## Adjusting strain along [100] under uniaxial stress to reach a target mean nearest-neighbour distance for Co3C (Pnma)

PBEsol calculations in VASP are used to find the strain along [100] under uniaxial stress at which Co3C (Pnma) has a mean nearest-neighbour distance of 1.9090 Å, to within 0.0020 Å. The available settings are -3.6, -2.4, -1.2 and 0 %, and no runs can be made at other values.

Starting at −2.4 %, the result is 1.9135 Å.

The value so far is too high. Since stretching a crystal usually moves its atoms apart, the next setting is −3.6 %, which gives 1.9058 Å. The target of 1.9090 Å falls between the results of two adjacent settings, −3.6 % and −2.4 %. Both miss the tolerance, so the search stops without a match. The best available is −3.6 % at 1.9058 Å. A linear estimate places the target at about −3.1 %.